**A target band gap among crystals that contain oxygen**

Here 13 crystals that contain oxygen are searched for a band gap of 2.318 eV, within 0.100 eV, with one candidate at a time calculated by LDA in GPAW. The structures used here had been relaxed beforehand with r2SCAN+D3(BJ). Each candidate's mean atomic mass is known beforehand and appears in the table below.

```
candidate  structure  mean atomic mass (u)
PbO           P4/nmm                   112
ZnSnO2        P2_1/m                    54
SnO           P4/nmm                    67
H3C8N2O2        P2_1                    11
Bi2SeO5         Aem2                    72
Bi2S2O        P4/nmm                   100
Si3GeO8        I-42m                    24
NbAgSe2O7       Cmcm                    43
AgNO2           Imm2                    38
RuO4            C2/c                    33
MgGeO3           R-3                    29
ZnSn5O6           Pm                    63
MgSn3O4         Pmm2                    56
```

For crystals that contain oxygen, earlier results indicate that the band gap is mostly smaller where the mean atomic mass is higher. The search uses this as a guide. First comes NbAgSe2O7, with a band gap of 1.512 eV. Since the result is too low, the next candidate has a lower mean atomic mass. This is Si3GeO8, at 24 u, and it gives 3.826 eV. On a straight line through the two latest results, the target lies near a mean atomic mass of 36 u. Among the remaining candidates, AgNO2 (38 u) is closest and yields 1.014 eV. By a linear estimate from the last two results, the target corresponds to a mean atomic mass of about 32 u. The closest remaining candidate, RuO4 at 33 u, gives 2.324 eV. The crystal thus meets the target within the tolerance, and the search ended.